Which of 16 crystals that contain molybdenum has a minimum direct gap of 1.33 eV, within 0.06 eV? The minimum direct gap is calculated with vdW-DF-C09 in SIESTA, one candidate at a time. Values of the volume per atom are available for all candidates from earlier calculations. They are set out in the following table.

```
candidate          volume per atom (Å³)
MoSeS (R3m)                      18.605
WMoSe4 (P-6m2)                   20.192
MoS2 (R3m)                       17.331
HfCdMoO6 (P312)                  12.561
MoSe2 (P6_3/mmc)                 20.153
WMoTeS3 (P2_1/m)                 19.485
Mo2TeSe2S (P3m1)                 20.755
WMoTe2Se2 (P-6m2)                22.429
WMo3S8 (Pmm2)                    17.341
CdMoSnO6 (P312)                  12.706
MoO3 (Pnma)                      12.312
WMoO4 (P-6m2)                    11.287
Al2MoO6 (P-31m)                   9.416
Mo2Te3Se (Pmn2_1)                24.045
MoTe2 (P6_3/mmc)                 25.337
Tl2MoO6 (P-31m)                  12.998
```

For crystals that contain molybdenum, a smaller minimum direct gap has mostly been found together with a larger volume per atom in earlier results, and candidates are chosen on this basis. The search is begun with Mo2TeSe2S, for which 0.73 eV is obtained. As the value lies below the target, WMo3S8 is selected, having a smaller volume per atom of 17.341 Å³. It gives 1.40 eV. Since the result is too high, a larger volume per atom is required. The candidate MoSeS (18.605 Å³) gives 1.65 eV. The result for MoSeS moved away from the target, contrary to the rule of thumb, so the volume per atom is evidently not the only factor. The search is continued. Since the result is too high, a larger volume per atom is required. The candidate WMoSe4 (20.192 Å³) gives 1.33 eV. The crystal looked for is thus identified, its result matching the target of 1.33 eV.